The aim is to find the biaxial strain in the (001) plane at which CdSiP2 (I-42d) has a volume per atom of 22.12 Å³, within 0.02 Å³. Method: MACE-MPA-0 in MACE. The available settings are -1.5, -0.75, 0, +0.75 and +1.5 %, and no others can be run.

At 0 % the result is 21.96 Å³.
The current value is too low. It is known that stretching a crystal usually gives it more volume. This points to +1.5 %, and the run there gives 22.11 Å³.
This is within the tolerance of the target, so the search ends.